To find the crystal among 13 crystals that contain boron whose band gap is 0.21 eV, within 0.05 eV, the candidates were calculated one by one with CP2K at the PBE+D4 level.

For each of the candidates, the volume per atom had already been calculated previously, and the values are listed below.

| candidate | volume per atom (Å³) |
|---|---|
| Al2BSb2As (P3m1) | 23.919 |
| B3PN2 (Amm2) | 10.925 |
| GaBPN (P3m1) | 11.765 |
| GaBAs2 (R3m) | 18.163 |
| BP (wurtzite) | 11.360 |
| AlB3P4 (Pmm2) | 16.937 |
| BAs (zinc blende) | 13.576 |
| AlB3N4 (Pmm2) | 9.796 |
| GaBAsN (P-6m2) | 15.518 |
| InBPN (P3m1) | 13.829 |
| AlBAsN (P-6m2) | 14.852 |
| AlB3As4 (Pmm2) | 19.197 |
| AlBAs2 (Amm2) | 20.183 |

Earlier results for crystals that contain boron show that those with a larger volume per atom mostly have a smaller band gap, and this trend was used to guide the choice of candidates.

1. The search begins with AlBAs2, for which the calculation gives 0.00 eV.
2. This is too low, so the next candidate should have a smaller volume per atom: AlB3As4, with a volume per atom of 19.197 Å³, which gives 0.19 eV.

This meets the target of 0.21 eV within the tolerance, so the search ends with this crystal after two runs.